**Search of indium-doped crystals for a wanted change in volume per atom**

Among 13 indium-doped crystals, which one reaches a change in volume per atom of 2.96 %, within 0.10 %? Candidates are calculated one by one with PBEsol in VASP 6.6.1.

Earlier calculations give the distance to the site's neighbours of every candidate, listed below.

| candidate | crystal structure | defect | mean distance to neighbours (Å) |
|---|---|---|---|
| Al2AsP | P3m1 | In-doped, cell of 36 atoms | 2.56 |
| AuPd2Sn2 | P3m1 | In-doped, cell of 30 atoms | 2.72 |
| ZnSe | wurtzite | In-doped, cell of 36 atoms | 2.68 |
| SiGeO4 | Cmmm | In-doped, −2.25% biaxial strain in the (001) plane, cell of 24 atoms | 2.02 |
| LaZnPt2 | P6_3/mmc | In-doped, cell of 24 atoms | 2.72 |
| La2SiO5 | P2_1/c | In-doped, cell of 32 atoms | 2.04 |
| Mg3Zn3Se5O | R3 | In-doped, cell of 24 atoms | 2.35 |
| CdCu2SnSe4 | I-42m | In-doped, cell of 32 atoms | 2.60 |
| TiO2 | P4_2/mnm | In-doped, cell of 24 atoms | 2.13 |
| SiSnC | P3m1 | In-doped, cell of 24 atoms | 2.24 |
| Si5SnC6 | P3m1 | In-doped, cell of 48 atoms | 2.12 |
| Si2GeSnO8 | Cmmm | In-doped, cell of 48 atoms | 2.08 |
| MgZnGeSnO6 | R3 | In-doped, cell of 40 atoms | 2.18 |

For indium-doped crystals, earlier results suggest that a larger distance to the site's neighbours usually comes with a smaller change in volume per atom, so the choice follows that trend.

1. A first run on In-doped Al2AsP yields 1.12 %.
2. To bring the value up, In-doped MgZnGeSnO6 is next, as its distance to the site's neighbours is smaller (2.18 Å). The result is 3.04 %.

It falls within the tolerance, so the crystal has been found.